## Screening crystals that contain tellurium for a target minimum direct gap

Here the question is which of 12 crystals that contain tellurium reaches a minimum direct gap of 3.4 eV, give or take 0.1 eV. The minimum direct gap is computed for one candidate at a time, with GLLB-SC in GPAW. The atomic positions and cell shapes had already been relaxed with r2SCAN, not with the method used for these calculations.

The table gives the known mean atomic mass of every candidate.

| candidate | structure | mean atomic mass (u) |
|---|---|---|
| Ge2SnTe3 | Cm | 107.80 |
| MgTe | NiAs type | 75.95 |
| Ge3Te2Se | P-3m1 | 92.01 |
| LiGaTe2 | I-42d | 82.97 |
| Zn3HgTe4 | P3m1 | 113.39 |
| Bi2TeO6 | Cmce | 71.28 |
| Hg2PbTe2Se | Imm2 | 157.09 |
| SiTe2 | I-42d | 94.43 |
| Rb2Te | antifluorite | 99.51 |
| ZnCd3Te2Se2 | Amm2 | 101.97 |
| Cd6Te4SeS | P3 | 107.99 |
| Cd2TeSe | P-4m2 | 107.85 |

Earlier results for crystals that contain tellurium show that those with a higher mean atomic mass mostly have a smaller minimum direct gap, and we use this to guide the choice.

We start with Hg2PbTe2Se, which gives 1.0 eV.

Since the result is below the target, the next candidate should have a lower mean atomic mass. We choose Zn3HgTe4 (113.39 u), which gives 0.8 eV.

With Zn3HgTe4, the result moved the wrong way. The rule of thumb is only a rough guide, and the mean atomic mass is not all that matters. We carry on. Since the result is below the target, the next candidate should have a lower mean atomic mass. We choose MgTe (75.95 u), which gives 3.5 eV.

MgTe meets the target with 3.5 eV, after three runs.